Which of 11 crystals that contain lead has an effective electron mass of 0.18 mₑ, within 0.01 mₑ? To answer this, the effective electron mass was calculated one candidate at a time using PBE in the unnamed plane-wave code. The following table summarises the band gap of each candidate as known from earlier calculations.

| candidate | band gap (eV) |
|---|---|
| YTaPb2O6 (Amm2) | 2.8 |
| ZrTi2Pb3O9 (P4/mmm) | 1.7 |
| Pb4Te2SeS (C2) | 0.6 |
| HgSnPb4S6 (P-3m1) | 0.4 |
| K2SnPbCl6 (P4/mmm) | 1.4 |
| Zn3PbTe2SeS (Cm) | 0.9 |
| PbZrO3 (I4/m) | 2.5 |
| SrZrSnPbO6 (I-4) | 3.3 |
| SrSn2PbO6 (Pmm2) | 0.9 |
| Cd4Pb2TeS5 (P3m1) | 0.9 |
| HfAl2PbO6 (P4/mmm) | 2.2 |

Since earlier results for crystals that contain lead show that a larger band gap generally comes with a larger effective electron mass, this was used as a guide in the search.

1. The first candidate is K2SnPbCl6, whose effective electron mass comes out as 0.24 mₑ.
2. Since the result is too high, I chose a crystal with a smaller band gap next, namely Zn3PbTe2SeS (0.9 eV), and it gives 0.29 mₑ.
3. This does not fit the rule of thumb, since the result for Zn3PbTe2SeS is further from the target, which means that more than the band gap is involved, and the search continues. Because the last result is too high, HgSnPb4S6 was taken next, as its band gap of 0.4 eV is smaller, and the calculation gives 0.17 mₑ.

This value is sufficiently close to the target, so this crystal is the one the search was aiming for.